On the pressure required for a specified lattice parameter a in BP (zinc blende)

The aim is to determine the pressure at which the lattice parameter a of BP (zinc blende) reaches 4.4296 Å to within 0.0070 Å. The question is addressed through calculations with GFN1-xTB in tblite. Runs were possible at 0, 5, 10 and 20 GPa only, and the discussion below is confined to these settings.

Beginning at 0 GPa, the first run returns 4.5748 Å. At 10 GPa, the calculation gives 4.4924 Å. This setting was selected because the preceding value was too high and because pressure usually shortens the lattice parameters. Drawing a straight line through the two most recent results, the target would be met at approximately 17.6 GPa. The calculation is therefore made at 20 GPa, the nearest available setting, and gives 4.4261 Å. With this result, the target of 4.4296 Å is met within the tolerance, and the search concludes after three runs.